### Which of the crystals that contain nitrogen has the desired density

The target is a density of 1.40 g/cm³, with a tolerance of 0.20 g/cm³, and the candidates are 11 crystals that contain nitrogen. Their density is calculated one by one with rVV10 in the unnamed code. The table below lists the candidates together with their mean atomic mass, which is already known.

```
candidate              mean atomic mass (u)
GaInSbN (Cm)                             80
Al4Ga2Sb3N3 (P3m1)                       55
SiH22C16Br6N2F2 (P-1)                    16
InBN2 (C2/m)                             38
Sc2AlN3 (P-3m1)                          26
In2BrN (P-6m2)                           81
TaNbCN (Pmm2)                            75
AlB2N3 (C2/m)                            15
Al2B2SbN3 (P-6m2)                        30
H3C4N (P-1)                               8
Ag2C2SN2O (Pm)                           39
```

For crystals that contain nitrogen, it is known from earlier results that the mean atomic mass and the density mostly rise together: those with a higher mean atomic mass tend to have a higher density. This served as a guide in choosing. The first candidate is In2BrN, and its density comes out as 5.05 g/cm³. With the result too high, Ag2C2SN2O is chosen next for its lower mean atomic mass of 39 u. It gives 3.77 g/cm³. The value exceeds the target, and the search therefore moves to a lower mean atomic mass. For AlB2N3, with a mean atomic mass of 15 u, the result is 2.33 g/cm³. This is too high, so a crystal with a lower mean atomic mass is tried next: H3C4N, whose mean atomic mass is 8 u. It gives 1.39 g/cm³. With this result the search is complete: this crystal is the one that was looked for, and it took four runs to find it.